Wanted is the biaxial strain in the (001) plane at which the density of states near the Fermi level of OsO2 (rutile) comes to 0.568 states/eV per atom, give or take 0.010 states/eV per atom. The answer comes from calculations with PBEsol in FLEUR. Results can be obtained at 0, +1, +2 and +3 % only.

A first calculation at 0 % yields 0.459 states/eV per atom. The first run used an end setting. Its result is too low. So the remaining candidates all lie on one side. The run at +1 % comes next. It yields 0.506 states/eV per atom. A linear estimate from the last two runs puts the target at about +2.3 %. The closest setting on offer is +2 %. It gives 0.571 states/eV per atom. This meets the target of 0.568 states/eV per atom. The search took three runs.